For SiC (P6_3mc), the volume per atom should reach 11.04 Å³, give or take 0.06 Å³. The setting varied is the biaxial strain in the (0001) plane, and each run uses PBE in VASP. Runs are available only at the following settings: -3, -1.5, 0, +1.5 and +3 %.

At 0 %, the starting point, the result is 10.50 Å³. The value so far is too low. Since stretching a crystal usually gives it more volume, the next setting to try is +1.5 %, and it gives 10.78 Å³. A linear estimate from the last two runs points to about +2.9 %. The run is made at +3 %, the nearest available setting, and yields 11.08 Å³. That falls within the tolerance, which completes the search in three runs.